### Screening crystals of space group I4/mmm by phonon-limited resistivity at 300 K

We search 9 crystals of space group I4/mmm for a phonon-limited resistivity at 300 K of 14.73 μΩ cm, within 1.00 μΩ cm, using r2SCAN calculations in the unnamed plane-wave code, one candidate after another.

Known from earlier calculations, the Drude plasma energy of each candidate is given in the following table.

| candidate | Drude plasma energy (eV) |
|---|---|
| PtRh3 | 8.9 |
| Ag3Pt | 6.7 |
| TiTaAl2 | 5.0 |
| Ta3Nb2 | 8.5 |
| CuAg3 | 9.0 |
| Pt2Ge | 7.1 |
| Nb3Cu2 | 5.0 |
| Nb2Ru | 5.6 |
| HfCu2Si2 | 3.2 |

The choice is guided by earlier results for crystals of space group I4/mmm, where a lower phonon-limited resistivity at 300 K is mostly found together with a higher Drude plasma energy.

The search begins with Nb2Ru, whose phonon-limited resistivity at 300 K is 30.19 μΩ cm. With the value above the target, Ta3Nb2 is chosen for its higher Drude plasma energy of 8.5 eV. It yields 18.06 μΩ cm. That is too high, so the next candidate should have a higher Drude plasma energy: CuAg3, with 9.0 eV. It gives 2.26 μΩ cm. From a linear estimate based on the last two results, the target lies near a Drude plasma energy of 8.6 eV. We take PtRh3 (8.9 eV) and get 6.35 μΩ cm. The search ends here with no crystal found. The results and the guiding rule indicate that reaching the target of 14.73 μΩ cm would need a Drude plasma energy between 8.5 eV and 8.9 eV. None of the remaining candidates has a Drude plasma energy in that interval. Closest was Ta3Nb2, at 18.06 μΩ cm.